At what share of Cu replaced by Au is the lattice parameter a of NiCu3 (R-3m) equal to 4.7602 Å, within 0.0300 Å? We answer with LDA runs in the unnamed code. Only the settings 0, 33.3, 50, 83.3 and 100 % can be used for runs.

Start at 0 %: the result is 4.2619 Å. An end setting was used first and its value is too low. Only one side is left to search, and 33.3 % comes next, with 4.3900 Å. The last step went the right way but not far enough, so the next run is at 50 %, further on. It gives 4.4287 Å. Right direction, but not far enough. Going on to 83.3 % gives 4.7611 Å. This is within the tolerance, and the search stops here, after four runs.

For reference, all runs of this exercise are tabulated below in the order performed.

```
share replaced (%),a (Å)
0,4.2619
33.3,4.3900
50,4.4287
83.3,4.7611
```